### Target minimum direct gap within a group of crystals of space group I4/mmm

Target: a minimum direct gap of 1.340 eV, within 0.040 eV. Candidates: 10 crystals of space group I4/mmm. Each is calculated in turn with PBEsol+D3 in GPAW 26.7.0. Structures were relaxed with r2SCAN before these calculations.

For every candidate, the mean atomic mass is already known. It is listed below.

\begin{tabular}{lr}
\hline
candidate & mean atomic mass (u) \\
\hline
Na2HgSe2 & 81 \\
CsAgO & 86 \\
Na2HgS2 & 62 \\
Na2HgO2 & 56 \\
RbAgO & 70 \\
CsAuBr3 & 114 \\
CaC2 & 21 \\
CsAuI3 & 142 \\
NaAgO & 49 \\
CsAuCl3 & 87 \\
\hline
\end{tabular}

For crystals of space group I4/mmm, earlier results indicate that the minimum direct gap is mostly smaller where the mean atomic mass is higher. The search uses this to decide which candidate to try.

CsAuBr3 is calculated first. It gives 0.626 eV. The result is below the target. RbAgO has a lower mean atomic mass (70 u) and is tried next. It gives 1.458 eV. The last two results, joined by a straight line, point to a mean atomic mass of about 76 u. Na2HgSe2, at 81 u, is the closest left. It gives 1.342 eV. Result: Na2HgSe2, with 1.342 eV. This meets the target.